Searching crystals that contain sulfur for a wanted band gap

The question: which of 9 crystals that contain sulfur has a band gap of 1.3 eV, within 0.1 eV? The band gap is calculated with PBEsol in SIESTA 5.4.2, one candidate at a time. For each candidate, earlier calculations provide the formation energy. These values are collected below.

| candidate | structure | formation energy (eV/atom) |
|---|---|---|
| Hg8Te3SeS4 | Cmm2 | 0.066 |
| Ni3Sn2S2 | R-3m | -0.443 |
| LiAgS | half-Heusler | -0.566 |
| MgZr2PbS6 | Pmm2 | -1.269 |
| Hg2SnS3 | P-3m1 | -0.407 |
| GeSn2Te2S | P3m1 | -0.294 |
| Ba2Hf2S3O3 | Fmmm | -2.724 |
| NiS2 | Pa-3 | -0.464 |
| Ga2HgS4 | P1 | -0.726 |

For crystals that contain sulfur, formation energy and band gap tend to move in opposite directions. A higher formation energy mostly means a smaller band gap. This trend steers the search.

1. The first candidate is Ga2HgS4. Its band gap comes out as 1.1 eV.
2. Below the target, so we move to a lower formation energy. MgZr2PbS6 (-1.269 eV/atom) yields 1.3 eV.

The target was 1.3 eV. This crystal meets it, so the search stops here.